Which of 11 crystals of space group P4/mmm that contain palladium has a density of states near the Fermi level of 0.44 states/eV per atom, within 0.02 states/eV per atom? We calculate the density of states near the Fermi level with SCAN in VASP 6.6.1, one candidate at a time. Before these calculations, we relax the crystal structures with PBE. The table lists the mean atomic mass of each candidate, which we already know.

```
candidate  mean atomic mass (u)
Al4PdIr                      68
La2ZnPd                     112
Al4AgPd                      54
Fe2PdPt                     103
Fe2CoPd                      69
MnFe2Pd3                     81
Ni2PdPt                     105
Al4CuPd                      46
InPd5As                     103
Al4NiPd                      46
Co2PdPt                     105
```

The choice follows a trend seen in earlier results for crystals of space group P4/mmm that contain palladium. Those with a higher mean atomic mass mostly have a higher density of states near the Fermi level.

Our first choice, Al4CuPd, yields 0.33 states/eV per atom.

Too low. A higher mean atomic mass should help, so we try Al4AgPd (54 u) and get 0.31 states/eV per atom.

Contrary to the rule of thumb, Al4AgPd takes us further from the target. Clearly, the mean atomic mass is not all that counts. We need a higher value, so we choose Al4PdIr, with a higher mean atomic mass of 68 u. Its result is 0.41 states/eV per atom.

Linear estimate: a mean atomic mass of about 72 u. Among the remaining crystals, Fe2CoPd (69 u) comes nearest, and its result is 0.44 states/eV per atom.

That value matches the target, 0.44 states/eV per atom, and the search ends after four runs.